At what share of Y replaced by Lu does YN (rock salt) reach a transverse speed of sound of 4.58 km/s, to within 0.05 km/s? Calculations with PET-MAD-S 1.6 in UPET 0.3.1 answer this. Any answer must be taken from the settings that can actually be run, which are 0, 25, 50 and 100 %.

The first run, at 25 %, gives 4.21 km/s. The value is too low, but one run alone does not tell us which way to move. A second run at 100 % gives 3.55 km/s. The direction was wrong. A run on the other side, at 0 %, gives 4.56 km/s. That is within the tolerance, and the search is complete.